Using PBEsol in VASP 6.6.1, we calculate the change in volume per atom of 9 tantalum-doped crystals one after another until one reaches 4.5 % within 0.1 %.

We collect the distance to the site's neighbours of the candidates, taken from earlier calculations, in the following table.

| candidate | crystal structure | defect | mean distance to neighbours (Å) |
|---|---|---|---|
| HfTiSi4 | F222 | Ta-doped, cell of 36 atoms | 2.695 |
| ZnO | wurtzite | Ta-doped, cell of 36 atoms | 1.886 |
| ScAl | CsCl type | Ta-doped, cell of 32 atoms | 2.842 |
| Ti | fcc | Ta-doped, cell of 27 atoms | 2.878 |
| CaRh2 | cubic Laves | Ta-doped, cell of 24 atoms | 3.036 |
| Ti2NbN3 | I4/mmm | Ta-doped, cell of 30 atoms | 2.117 |
| GeSn | R-3m | Ta-doped, cell of 28 atoms | 2.585 |
| SrTiO3 | cubic perovskite | Ta-doped, cell of 40 atoms | 1.965 |
| NbO | Pm-3m | Ta-doped, cell of 24 atoms | 2.085 |

The choice follows a trend from earlier results for tantalum-doped crystals: those with a larger distance to the site's neighbours mostly show a smaller change in volume per atom.

Starting with Ta-doped HfTiSi4, we find a change in volume per atom of -0.9 %. The value falls short of the target, and we choose Ta-doped SrTiO3, whose distance to the site's neighbours is smaller at 1.965 Å. It gives 1.4 %. To bring the value up, we select Ta-doped ZnO, whose distance to the site's neighbours of 1.886 Å is smaller, and obtain 4.5 %. The result identifies this crystal as the one sought.